Finding the biaxial strain in the (001) plane that gives LaS (rock salt) the wanted Fermi velocity

For LaS (rock salt), the Fermi velocity is to be brought to 6.552 ×10⁵ m/s, within 0.030 ×10⁵ m/s, by varying the biaxial strain in the (001) plane. Calculations with PBE in VASP supply the values. Runs can be performed at -1, 0, +1 and +2 % and at no other settings.

Starting at -1 %, the calculation returns 6.888 ×10⁵ m/s. A value too high at the extreme setting leaves settings on one side only. Of these, +1 % comes next. Its result is 6.621 ×10⁵ m/s. The last step went the right way but not far enough. The next run, at +2 %, gives 6.461 ×10⁵ m/s. No setting meets the tolerance. The target of 6.552 ×10⁵ m/s lies between the results for +1 % and +2 %, which are neighbouring settings, but neither result is close enough. The closer is +1 %, with 6.621 ×10⁵ m/s. A straight line between the two results reaches the target at about +1.4 %.